Aim of this experiment: find the strain along [100] under uniaxial stress that brings the transverse strain of CoRu3Si4 (Pm) to 0.503 % (tolerance 0.050 %). Method: PBE, as implemented in VASP. In this protocol, the allowed settings are fixed to -1.5, -0.75, +0.75 and +1.5 %. Intermediate settings cannot be run.

We begin with +1.5 %, which yields −0.507 %. Known from physics: a crystal that is stretched in one direction usually shrinks across it. With the current value too low, the search moves to −0.75 % and obtains 0.260 %. Drawing a straight line through the last two results, we expect the target near −1.46 %. The closest setting we can use is −1.5 %. It gives 0.525 %. With this, the target of 0.503 % is met within the tolerance, and the search stops.